Among 8 films with (111) faces, you look for a work function of 4.241 eV, with a tolerance of 0.030 eV. The calculations run one by one in the unnamed code with r2SCAN. We start from known values. The next table gives the mean nearest-neighbour distance of each candidate from earlier work.

\begin{tabular}{lrrr}
\hline
candidate & crystal structure & film & mean nearest-neighbour distance (Å) \\
\hline
ThTl3(111) & Cu3Au type & 5.5 Å & 3.1173 \\
CeAl3(111) & Cu3Au type & 9.9 Å & 2.8800 \\
Ti3Ag(111) & Cu3Au type & 11.7 Å & 2.8359 \\
Ac3La(111) & Cu3Au type & 15.7 Å & 3.8028 \\
Sn(111) & fcc & 11.2 Å & 3.2733 \\
GdPt3(111) & – & 9 Å, Gd at the surface & 2.8499 \\
Th2Pb3Bi3(111) & – & 11 Å, Bi at the surface & 3.3239 \\
PdTe2(111) & Pa-3 & 11.4 Å & 2.6871 \\
\hline
\end{tabular}

Past results for films with (111) faces guide the search. In these crystals a larger mean nearest-neighbour distance mostly means a smaller work function. For PdTe2(111), the first candidate, you obtain 5.138 eV. Since the value exceeds the target, ThTl3(111) comes next, with a larger mean nearest-neighbour distance of 3.1173 Å. It gives 3.545 eV. A linear estimate from the last two results points to a mean nearest-neighbour distance near 2.9293 Å. The closest remaining candidate is CeAl3(111) (2.8800 Å), which yields 3.406 eV. With CeAl3(111), the value moves the wrong way. The mean nearest-neighbour distance does not tell the whole story, so you keep searching. To raise the value, you take Ti3Ag(111), with a smaller mean nearest-neighbour distance (2.8359 Å), and obtain 4.229 eV. The value is close enough to 4.241 eV, so this crystal is the answer.